Matching a target minimum direct gap within a set of crystals that contain phosphorus

Here we search among 13 crystals that contain phosphorus for a crystal with a minimum direct gap of 1.925 eV, give or take 0.100 eV. Each candidate is calculated separately with r2SCAN0 in VASP. Before these calculations, the crystal structures had already been relaxed with a different method, PBE.

Before calculating anything, we collect the known mean atomic mass of every candidate in a table.

\begin{tabular}{lrr}
\hline
candidate & structure & mean atomic mass (u) \\
\hline
B3SbP2 & Imm2 & 36.02 \\
BP & wurtzite & 20.89 \\
Ga4SbAsP2 & Pmm2 & 67.19 \\
GaP & wurtzite & 50.35 \\
GaIn2P3 & I-4m2 & 65.38 \\
GaInP2 & P3m1 & 61.62 \\
In3SbP2 & Imm2 & 88.03 \\
Ga2SbP & P-4m2 & 73.05 \\
RuP2 & Pnnm & 54.34 \\
AlGaBiP & Pmm2 & 84.16 \\
AlP & wurtzite & 28.98 \\
Al2In3Sb3P2 & Imm2 & 82.57 \\
Al3SbP2 & Imm2 & 44.11 \\
\hline
\end{tabular}

We can let earlier results guide the search. Among crystals that contain phosphorus, those with a higher mean atomic mass have mostly shown a smaller minimum direct gap. The first candidate is GaP, and the calculation gives a minimum direct gap of 3.036 eV. The result is too high. Following our rule, we turn to Ga2SbP, which has a higher mean atomic mass of 73.05 u, and obtain 1.787 eV. A linear estimate from the last two results gives a mean atomic mass of about 70.54 u. The closest remaining candidate is Ga4SbAsP2, at 67.19 u. The result is 1.975 eV. This crystal therefore meets the target of 1.925 eV within the tolerance, and the search stops after three runs.